Search over biaxial strain in the (0001) plane for the minimum direct gap of Sn2S3O12 (R-3)

At which biaxial strain in the (0001) plane does Sn2S3O12 (R-3) reach a minimum direct gap of 2.875 eV, within 0.010 eV? Runs with rev-vdW-DF2 in Quantum ESPRESSO answer this. The grid of settings is fixed at -3, -2, -1 and 0 %, so every run has to use one of these.

The starting run, at 0 %, yields 2.767 eV. Run one sat at the edge of the available settings and came out too low. With one side left to search, -1 % is next. Result: 2.788 eV. Moving further in the same direction, to -2 %: 2.868 eV. This result is close enough to 2.875 eV, and the search ends.